At which number of layers does SnS2 (CdI2 type) have a minimum direct gap of 1.746 eV, to within 0.005 eV? We address this with PBE+D3(BJ) calculations in GPAW 26.7.0. Runs were possible only at the settings 1, 2, 3 and 5 layers.

Run one is at 5 layers, with a result of 1.674 eV. Since the first setting lies at one end of the range, a result that is too low leaves only one side open. The search moves to 2 layers. This run gives 1.744 eV. This is close enough to the target value of 1.746 eV. The search therefore ends.